**Setting the electron mean free path at 300 K of ScB2 (P6/mmm) by biaxial strain in the (10-10) plane**

Target: an electron mean free path at 300 K of 13.20 nm, within 0.10 nm, for ScB2 (P6/mmm). Setting varied: biaxial strain in the (10-10) plane. Method: PBEsol in the unnamed plane-wave code. No setting other than -1.6, -0.8, 0, +0.8 and +1.6 % can be run.

Run one, at -0.8 %: 14.45 nm.

One run cannot show the direction for a value above the target. A run at +0.8 % is added and gives 13.18 nm.

This is within the tolerance, so the search ends.

An interpolation between runs puts the setting for exactly 13.20 nm near +0.775 %.